We need the biaxial strain in the (001) plane that brings the strain normal to the plane of Ta2Ru9W (P4/mmm) to −1.67 %, within 0.20 %. Runs are made with SevenNet-0 in SevenNet 0.13.0. Results can be obtained only for -1, -0.5, +0.5 and +1 %.

We begin at −1 % and get 1.68 %. It is known that a crystal that is stretched in a plane usually gets thinner across it. The value is too high, so +0.5 % is the next setting. It gives −0.83 %. The last two points, joined by a straight line, hit the target near +1.00 %. Next run: +1 %. Result: −1.67 %. The result is close enough to −1.67 %. The search ends here, after three runs.

Run log, in chronological order:

| strain (%) | normal strain (%) |
|---|---|
| −1 | 1.68 |
| 0.5 | −0.83 |
| 1 | −1.67 |